### Screening crystals that contain silicon by minimum direct gap

Among 12 crystals that contain silicon, we search for a minimum direct gap of 4.029 eV, with a tolerance of 0.200 eV. The minimum direct gap is calculated for one candidate after another, with rSCAN in Quantum ESPRESSO. The relaxation of the structures was done beforehand, with PBEsol. Below is the known mean atomic mass for each candidate.

```json
[
  {"candidate": "CaSi6N8", "structure": "Imm2", "mean atomic mass (u)": 21.38},
  {"candidate": "SiO2", "structure": "P6_3/mmc", "mean atomic mass (u)": 20.03},
  {"candidate": "ZrTiSi2O8", "structure": "Pm", "mean atomic mass (u)": 26.94},
  {"candidate": "MoSi2", "structure": "P6_222", "mean atomic mass (u)": 50.71},
  {"candidate": "SiC", "structure": "wurtzite", "mean atomic mass (u)": 20.05},
  {"candidate": "TiSi", "structure": "zinc blende", "mean atomic mass (u)": 37.98},
  {"candidate": "ZrHfSi2O8", "structure": "Pm", "mean atomic mass (u)": 37.82},
  {"candidate": "TiSiC2", "structure": "P6_3mc", "mean atomic mass (u)": 24.99},
  {"candidate": "Si3N4", "structure": "P6_3/m", "mean atomic mass (u)": 20.04},
  {"candidate": "SiO2", "structure": "P3_121", "mean atomic mass (u)": 20.03},
  {"candidate": "SiO2", "structure": "fluorite", "mean atomic mass (u)": 20.03},
  {"candidate": "SiO2", "structure": "P3_221", "mean atomic mass (u)": 20.03}
]
```

Earlier results for crystals that contain silicon show a trend. Those with a higher mean atomic mass mostly have a smaller minimum direct gap. I used this to choose the next candidate.

Our first candidate is TiSi, with a calculated minimum direct gap of 0.275 eV. The result is below the target. The next candidate should have a lower mean atomic mass. We choose CaSi6N8, at 21.38 u. It gives 4.073 eV. This result is within the tolerance, so the search is over. This is the crystal we wanted.